We're looking among 9 crystals of three elements for one with a Debye temperature of 274 K, to within 9 K. We work through them one by one, using SevenNet-0 in SevenNet. From earlier calculations we already know the mean nearest-neighbour distance for every candidate. The table lists them.

| candidate | mean nearest-neighbour distance (Å) |
|---|---|
| Ti2GaCo3 (P6_3/mmc) | 2.48 |
| NiAgRu2 (P4mm) | 2.59 |
| BaTiO2 (R3m) | 2.08 |
| Co3Ni3Cu2 (P4mm) | 2.48 |
| In2CdAg5 (I4/mmm) | 3.00 |
| Pb2TeSe (P4/mmm) | 3.20 |
| In8As5P3 (Pm) | 2.61 |
| Al8SbP7 (Cm) | 2.39 |
| Co8Si3Ge5 (R3) | 2.34 |

Here's a helpful pattern: among crystals of three elements, the mean nearest-neighbour distance and the Debye temperature tend to move in opposite directions. A larger mean nearest-neighbour distance mostly means a lower Debye temperature.

1. First up is Co8Si3Ge5: 401 K.
2. The value being too high, the search turns to In8As5P3, which has a larger mean nearest-neighbour distance (2.61 Å). Its calculated value is 218 K.
3. Too low. Next is Al8SbP7, whose mean nearest-neighbour distance is smaller at 2.39 Å, and it gives 420 K.
4. A linear estimate from the last two runs points to a mean nearest-neighbour distance of around 2.55 Å. So next is NiAgRu2, at 2.59 Å, and the result is 271 K.

That matches the target of 274 K within the tolerance, so this crystal is the one we wanted.